## Selection among films with (0001) faces of a crystal with a prescribed ionisation energy

One of 12 films with (0001) faces with an ionisation energy of 2.71 eV, within a tolerance of 0.20 eV, is sought. The candidates are calculated in turn with PBEsol, using GPAW 26.7.0.

Values of the mean nearest-neighbour distance are available from earlier calculations for all candidates and are summarised in the following table.

```
candidate         crystal structure                               film  mean nearest-neighbour distance (Å)
RbMo3Te3(0001)               P6_3/m                              4.6 Å                               2.7731
Te(0001)                     P3_121                              5.9 Å                               3.0221
Na3P(0001)                 P6_3/mmc                              8.8 Å                               2.8854
Sn3N4(0001)                  P6_3/m                              6.9 Å                               2.0574
Ge15Sb2N18(0001)                  –             8 Å, Sb at the surface                               1.9206
Bi(0001)                       R-3m                              3.9 Å                               3.0738
In2S3(0001)                    R-3c                              5.9 Å                               2.4475
GeO2(0001)                   P3_221                              9.5 Å                               1.7598
LuF3(0001)                    P-3c1                              3.4 Å                               2.2319
Na3Sb(0001)                P6_3/mmc                             14.2 Å                               3.0887
SiO2(0001)                   P3_121                              5.5 Å                               1.5860
Si3Br(0001)                       –  10 Å, H-capped, Br at the surface                               2.2884
```

Among films with (0001) faces, earlier results indicate that the ionisation energy is mostly lower where the mean nearest-neighbour distance is larger. The candidates are selected with this in mind.

The calculation is first performed for Si3Br(0001), yielding an ionisation energy of 5.09 eV. The value is too high. The next candidate is therefore Na3P(0001), whose mean nearest-neighbour distance is larger, at 2.8854 Å, and for which 2.67 eV is obtained. This crystal is therefore the one that was sought, and the search ends.